## Selecting one of the crystals of four elements by its band gap

The aim is to find, among 11 crystals of four elements, a crystal whose band gap is 2.252 eV within 0.090 eV. Each candidate is calculated in turn with PBE in VASP. The table below gives the formation energy of each candidate. All values come from earlier calculations.

| candidate | formation energy (eV/atom) |
|---|---|
| BaSr2Ti3O9 (P3m1) | −3.1349 |
| LaLuAl2O6 (P4/mmm) | −3.2216 |
| Zn2Pb2TeSe3 (Fmm2) | −0.4219 |
| SmYCuO4 (I4mm) | −2.5485 |
| Y2In3BN6 (Cm) | −0.3913 |
| V4AgBiO12 (P-1) | −2.0449 |
| TiGeSnC (Pmm2) | 0.3596 |
| NiPdSiGe (P2_1) | −0.4066 |
| Ti4NiPt3Si8 (Pm) | −0.4911 |
| CsLaTi2O6 (P4/mmm) | −2.9267 |
| RbLuSO (R3m) | −2.1989 |

The choice of candidates is guided by earlier results for crystals of four elements. In these, the band gap is mostly smaller when the formation energy is higher.

For Y2In3BN6, the first candidate, the band gap is 0.378 eV. The result is below the target. A lower formation energy is chosen next: SmYCuO4, with −2.5485 eV/atom, which gives 0.000 eV. The rule of thumb fails for SmYCuO4, whose result moved away from the target. The formation energy does not account for everything. Since the value is too low, LaLuAl2O6 is taken next for its lower formation energy of −3.2216 eV/atom. The result is 3.232 eV. From a straight line through the last two results, the target lies at a formation energy of about −3.0175 eV/atom. The next candidate is CsLaTi2O6, with −2.9267 eV/atom. Its result is 1.596 eV. A linear estimate from the last two results places the target near a formation energy of −3.0449 eV/atom. The closest remaining candidate is BaSr2Ti3O9, at −3.1349 eV/atom, which gives 2.256 eV. The crystal therefore meets the target. No further candidates were examined.